Target: a uniaxial stress of 0.9 GPa for Pd3Pb2S2 (R-3m), within 0.1 GPa. Variable: strain along [11-20] under uniaxial stress. Method: PBEsol in VASP. For this search, runs are limited to -2, -1, +1 and +2 %.

Starting point: -2 %, with a result of -1.2 GPa. -1 % is chosen next because the value so far is too low and more stretching needs more tensile stress. It gives -0.6 GPa. The value approached the target but did not reach it. The next setting, +1 %, lies further on and gives 0.5 GPa. The last two runs define a straight line that meets the target at about +1.7 %. At +2 %, the nearest setting available, the result is 0.9 GPa. The result matches 0.9 GPa within the tolerance. The search ends here.